We search 11 crystals that contain zinc for one with an effective electron mass of 0.27 mₑ, allowing 0.01 mₑ either way. Each candidate is calculated on its own, with r2SCAN in the unnamed code. Keep in mind that the structures were first relaxed with PBE, and only then were the values calculated with another method.

From earlier calculations we already know the band gap of each candidate. Here they are:

| candidate | structure | band gap (eV) |
|---|---|---|
| ZnSnO3 | C2/m | 2.1 |
| ZnCdSeS | Pmm2 | 1.4 |
| InGaZnO4 | R3m | 1.6 |
| ZnCdSe2 | P-4m2 | 1.2 |
| Zn4Te2SeS | Cm | 1.4 |
| MgZnCd2O4 | P3m1 | 0.8 |
| Zn3CdO4 | Pm | 0.7 |
| CdZnS2 | P-4m2 | 1.8 |
| Zn3CdSe2S2 | P3m1 | 1.2 |
| Zn3CdHgSe5 | Imm2 | 0.8 |
| Zn2Al3InO8 | Cm | 2.6 |

Here is a helpful pattern from earlier results: among crystals that contain zinc, the band gap and the effective electron mass mostly rise together. So we let the band gap guide our choice. The first candidate is Zn4Te2SeS, which gives 0.13 mₑ. Since the result is too low, the next candidate should have a larger band gap. We take Zn2Al3InO8 (2.6 eV) and get 0.31 mₑ. A straight line through the last two results puts the target at a band gap of about 2.3 eV. Of the crystals left, ZnSnO3 comes nearest, with 2.1 eV, and it gives 0.27 mₑ. So this is the crystal we were looking for, and the search stops here after three runs.